## Finding the share of Si replaced by Ge at which ZrPtSi2 (Pmma) reaches a set mean nearest-neighbour distance

Using LDA in VASP 6.6.1, I search for the share of Si replaced by Ge that gives ZrPtSi2 (Pmma) a mean nearest-neighbour distance of 2.595 Å, with a tolerance of 0.010 Å. In this workflow I am limited to the settings 0, 25, 50, 75 and 100 %.

Starting at 100 %, I get 2.637 Å. Because the first run, at the end of the range, gave a value that was too high, I could only move in one direction. I chose 75 % and obtained 2.616 Å. The straight line through the last two results crosses the target at about 50 %. At the nearest setting, 50 %, I get 2.564 Å. Neither 50 % nor 75 % is close enough, although the target of 2.595 Å lies between their results and no setting sits between them. The better of the two is 75 % at 2.616 Å. Drawing a straight line between the two results, I estimate about 65 %.